The aim here is to find the pressure at which Si4GeC5 (R3m) has a lattice parameter c of 48.8276 Å, within 0.0300 Å. The lattice parameter c was calculated with GFN1-xTB in tblite 0.8.0. The setting can take only the values 0, 0.5, 1 and 1.5 GPa, and no other values were available for the calculations.

At 0 GPa, the first calculation yields 48.9097 Å.

At this point the value is too high. It is known that pressure usually shortens the lattice parameters. Following this, we chose 0.5 GPa, which gives 48.7571 Å. No available setting meets the tolerance. The results for 0 GPa and 0.5 GPa, which are neighbours, bracket the target of 48.8276 Å, and of the two, 0.5 GPa comes closest with 48.7571 Å. Linear interpolation puts the target at about 0.27 GPa.